The aim of this numerical experiment is to find, among 9 crystals of space group P3m1, one whose Fermi velocity is 8.3 ×10⁵ m/s within 0.2 ×10⁵ m/s. The Fermi velocity is calculated with PW91 in GPAW, one candidate at a time. The starting point is the mean nearest-neighbour distance of the candidates, taken from earlier calculations and given in the following table.

| candidate | mean nearest-neighbour distance (Å) |
|---|---|
| Ni2SeS | 2.212 |
| Mn2SeS | 2.465 |
| HfNbCN | 2.238 |
| InAuPdSb | 2.789 |
| CuAuSnBi | 2.742 |
| CuAgPt | 2.682 |
| NbWMo | 2.770 |
| InAgAuSb | 2.846 |
| InCuAuSb | 2.716 |

Since earlier results for crystals of space group P3m1 show a higher Fermi velocity mostly accompanying a larger mean nearest-neighbour distance, this relation serves as a guide in the search.

We begin with CuAuSnBi, and the calculation gives 8.0 ×10⁵ m/s. Because the last result is too low, we move to InAuPdSb, whose mean nearest-neighbour distance of 2.789 Å is larger. The calculation yields 8.2 ×10⁵ m/s. After two runs, InAuPdSb is found to meet the target of 8.3 ×10⁵ m/s, with a value of 8.2 ×10⁵ m/s.